The target is a lattice parameter a of 19.780 Å for IrTe2 (C2/m), with a tolerance of 0.070 Å. Runs with r2SCAN in VASP are made at different values of the share of Te replaced by Se until it is met. No settings other than 0, 16.7, 66.7, 83.3 and 100 % can be run.

The initial run is made at 83.3 % and gives 18.842 Å. The value so far falls short of the target. To find the direction, a second run is made at 100 %, which gives 18.639 Å. A linear estimate from the last two results points to about 6 %. The closest setting that can be used is 0 %. It yields 20.063 Å. A straight line through the last two runs reaches the target at about 20 %. The nearest available setting is 16.7 %, which gives 19.809 Å. This lies within the tolerance of the target, and the search ends.

Table 1 gathers the runs described in this section. Each row corresponds to one run, in the order performed.

```
share replaced (%),a (Å)
83.3,18.842
100,18.639
0,20.063
16.7,19.809
```